Screening crystals of space group R3m for a target minimum direct gap

Aim: among 12 crystals of space group R3m, find one with a minimum direct gap of 3.256 eV, within 0.100 eV. Candidates are calculated one by one with r2SCAN+D3(BJ)-ATM in the unnamed plane-wave code.

From earlier calculations, the candidates have the following mean nearest-neighbour distances:

| candidate | mean nearest-neighbour distance (Å) |
|---|---|
| ZnAlPS | 2.313 |
| Zn3CdSiSnO8 | 1.886 |
| Al2GaIn2P5 | 2.391 |
| Al2GaIn2As5 | 2.480 |
| GaSe | 2.445 |
| Al2GaIn2Sb5 | 2.687 |
| CsKNb2O6 | 2.063 |
| BaTiO3 | 2.055 |
| ZnCdSe2 | 2.494 |
| BaSrTi2O6 | 2.057 |
| RbTaO3 | 2.113 |
| Al2GaIn2N5 | 1.942 |

For crystals of space group R3m, earlier results suggest that the minimum direct gap is mostly smaller where the mean nearest-neighbour distance is larger, so the choice follows the mean nearest-neighbour distance.

First candidate: GaSe, with a minimum direct gap of 1.479 eV.

Since the result falls short of the target, the next candidate is chosen with a smaller mean nearest-neighbour distance. This is BaTiO3, with a mean nearest-neighbour distance of 2.055 Å, and its calculation yields 3.171 eV.

With this result the search has found its crystal, after two runs.